This section concerns the pressure needed for the change in volume per atom of MgIn2GeO6 (P-6m2) to reach −1.23 %, within a tolerance of 0.20 %. I ran LDA calculations in VASP at successive settings. Calculations can be carried out only at the following settings: 2, 4, 6 and 8 GPa.

I began at 8 GPa and obtained −4.15 %. My first run, at an end of the range of settings, fell short of the target. With every remaining setting on one side of it, I continued with 4 GPa and obtained −2.20 %.

A straight line through the last two runs reaches the target at about 2.0 GPa. The nearest available setting is 2 GPa, which gave −1.13 %. This lies within the tolerance around the target of −1.23 %, so I ended the search after three runs.